Which of 12 crystals that contain fluorine has a volume per atom of 15.289 Å³, within 0.600 Å³? The volume per atom is calculated for one candidate at a time. The calculations use PET-MAD-S 1.6 in UPET.

Each candidate comes with a known mean atomic mass. The values are listed here.

\begin{tabular}{lrr}
\hline
candidate & structure & mean atomic mass (u) \\
\hline
Cd3Br2Cl2F2 & Fmmm & 67.33 \\
Lu2Y2N3F3 & Pm & 62.68 \\
NaAgF2 & P3m1 & 42.21 \\
BiCl2F & P4/mmm & 74.72 \\
Pb2BrClF2 & P4mm & 94.62 \\
RbK3F4 & Cmmm & 34.84 \\
K2Na3F5 & I4/mmm & 24.22 \\
RbKAlAgF6 & F-43m & 37.34 \\
Sn2BrNF4 & Pmmm & 50.92 \\
RbAlF4 & P4/mmm & 31.41 \\
Y2PCl2F & Pmmm & 49.78 \\
AgBiF4 & Cmmm & 65.47 \\
\hline
\end{tabular}

Earlier results cover crystals that contain fluorine. In them, the volume per atom is mostly larger where the mean atomic mass is higher. This helps decide which candidate to try. Start with Cd3Br2Cl2F2. The calculation gives 28.508 Å³. Too high. The next candidate needs a lower mean atomic mass. That is K2Na3F5, at 24.22 u. Its result is 15.227 Å³. This is the crystal we were looking for.